**Hf5Ga3 (P6_3/mcm): in-plane stress controlled by biaxial strain in the (0001) plane**

Calculations with PBEsol, carried out in VASP, are used to find the biaxial strain in the (0001) plane that brings the in-plane stress of Hf5Ga3 (P6_3/mcm) to 3.222 GPa, within 0.700 GPa. Runs exist for -2.4, -1.2, +1.2 and +2.4 % only.

At +2.4 %, the starting point, the result is 6.169 GPa. The value so far is too high. Since more stretching needs more tensile stress, the next setting is -1.2 %, on the side this points to. It gives -3.718 GPa. A straight line through the last two runs reaches the target at about +1.3 %. The nearest available setting is +1.2 %, which gives 3.346 GPa. With that, the result lies within the tolerance, and the search stops after three runs.